At which strain along [100] under uniaxial stress does the band gap of K2PO3F (Pnma) reach 4.460 eV, within 0.006 eV? Calculations with LDA in CP2K answer this. The crystal structures come from an earlier relaxation with r2SCAN. Only the settings -1.2, 0, +1.2 and +2.4 % are available for a run, and the search stays within them.

The first run, at 0 %, gives 4.420 eV. The value is too low, but one run cannot tell us the direction. So we try +1.2 % and obtain 4.384 eV. A linear estimate gives about -1.3 %. Since -1.2 % is the nearest available setting, we run it and get 4.459 eV. The search ends here, since the result matches 4.460 eV within the tolerance.